### Searching crystals that contain molybdenum for a given Fermi velocity

Of 8 crystals that contain molybdenum, one is sought whose Fermi velocity is 3.15 ×10⁵ m/s, within 0.09 ×10⁵ m/s. Runs use optB88-vdW in CP2K 2026.2, one candidate after another. Geometries come from an earlier relaxation with PBEsol. The candidates, with their known mean atomic mass:

| candidate | mean atomic mass (u) |
|---|---|
| TiNbMo2 (Heusler) | 83.17 |
| Ta2Mo (CdI2 type) | 152.62 |
| Pt2Mo (Immm) | 162.04 |
| MoN (NiAs type) | 54.98 |
| VMoC (R3m) | 52.97 |
| MoSiC2 (R3m) | 37.01 |
| WMoC (R3m) | 97.27 |
| Al2Mo (CdI2 type) | 49.97 |

For crystals that contain molybdenum, earlier results link a higher mean atomic mass with a higher Fermi velocity in most cases. That trend steers the choice of candidate.

1. Starting with MoN, the result is 6.97 ×10⁵ m/s.
2. Above the target, so the search moves to a lower mean atomic mass. MoSiC2, with 37.01 u, gives 3.10 ×10⁵ m/s.

This crystal is the one sought. The search is complete after two runs.